Finding the strain along [110] under uniaxial stress that gives Fe9Co7 (Pm-3m) the wanted mean nearest-neighbour distance

Goal: find the strain along [110] under uniaxial stress at which Fe9Co7 (Pm-3m) has a mean nearest-neighbour distance of 2.4468 Å, give or take 0.0010 Å. Method: MACE-MPA-0 in MACE. Calculations were possible at -2.4, -1.6, -0.8 and 0 %, and at no other settings.

Starting at 0 % gives 2.4751 Å. Stretching a crystal usually moves its atoms apart. Given that the value is too high, -1.6 % is the sensible next setting, and it gives 2.4562 Å. The last two runs, joined by a straight line, hit the target at roughly -2.40 %. -2.4 % is the nearest setting I can use, and it gives 2.4472 Å. That meets the target of 2.4468 Å within the tolerance. The search is finished.